The aim is to find the biaxial strain in the (0001) plane at which the density of SiC (R3m) reaches 3.24 g/cm³, within 0.01 g/cm³. Calculations with Tersoff in LAMMPS 22 Jul 2025 are used to answer this. Runs can be performed at -1.5, -0.75, 0, +0.75 and +1.5 %, and at no settings in between.

Starting from 0 %, the first result is 3.21 g/cm³.
At this point the result is too low. It is known that stretching a crystal usually lowers its density. This points the search toward -1.5 %, where the value is 3.30 g/cm³.
According to a straight line through the previous two runs, the target lies at about -0.50 %. At -0.75 %, the setting closest to this, the calculation gives 3.26 g/cm³.
Both neighbouring settings, -0.75 % and 0 %, miss the tolerance, although the target of 3.24 g/cm³ lies between their results. The search therefore reports -0.75 % as the closest, with 3.26 g/cm³. Interpolating linearly between the two results gives an estimate of about -0.45 %.